At which biaxial strain in the (001) plane does the volume per atom of ScZrTaV (Pmm2) reach 18.805 Å³, within 0.030 Å³? To answer this I ran calculations with PBEsol in VASP 6.6.1. Only the settings 0, +0.75, +1.5 and +2.25 % can be run, and no values in between.

At 0 %, the first calculation gave 18.482 Å³.
It is known that stretching a crystal usually gives it more volume. As the value was too low, the next run used +0.75 %, and the result was 18.618 Å³.
A linear estimate from the last two runs places the target at about +1.78 %. I ran the nearest available setting, +1.5 %, and obtained 18.755 Å³.
The direction was right, though the step was too small. A run further on, at +2.25 %, gave 18.887 Å³.
Neither +1.5 % nor +2.25 % gives a result within the tolerance, although these two settings are neighbours and their results lie on either side of 18.805 Å³. Of the two, +1.5 % comes closest with 18.755 Å³. Interpolating linearly between them would put 18.805 Å³ at about +1.78 %.